**Candidates among point defects in crystals that contain gallium for a required substitution energy**

A substitution energy of -0.716 eV, to within 0.060 eV, is sought among 11 point defects in crystals that contain gallium. One candidate at a time is calculated with PET-OMat-S in UPET. In the following table, the change in volume per atom known from earlier calculations is shown for each candidate.

\begin{tabular}{lrrr}
\hline
candidate & crystal structure & defect & change in volume (\%) \\
\hline
Ga2In2AsN3 & R3m & Mg-doped, cell of 32 atoms & -1.791 \\
Ga2InN3 & Cmc2\_1 & Mg-doped, cell of 24 atoms & -1.240 \\
AlGaInP3 & P3m1 & Ge-doped, cell of 24 atoms & -2.100 \\
Ga5InAs5P & P3m1 & S-doped, cell of 36 atoms & -0.022 \\
Nb6AlGa & Pm-3 & Zn-doped, cell of 32 atoms & -0.043 \\
Cr3Ga & Pm-3n & Ge-doped, cell of 32 atoms & -0.277 \\
Ga4FeCo3 & P4/mmm & Si-doped, cell of 32 atoms & -0.695 \\
Mg2GaCuSe4 & I-42m & Cl-doped, cell of 40 atoms & 0.924 \\
Ga2O3 & R-3c & In-doped, cell of 40 atoms & 1.941 \\
VGaC2 & R3m & W-doped, cell of 28 atoms & 1.148 \\
GaInPt & half-Heusler & Pd-doped, cell of 24 atoms & 0.000 \\
\hline
\end{tabular}

For point defects in crystals that contain gallium, a higher substitution energy has mostly been found together with a larger change in volume per atom in earlier results, and candidates are chosen on this basis.

Starting with S-doped Ga5InAs5P, the result is -0.123 eV. Too high a value calls for a smaller change in volume per atom, and Mg-doped Ga2InN3, with -1.240 %, is calculated next, yielding -0.733 eV. This is the crystal that was sought, and the search ends after two runs.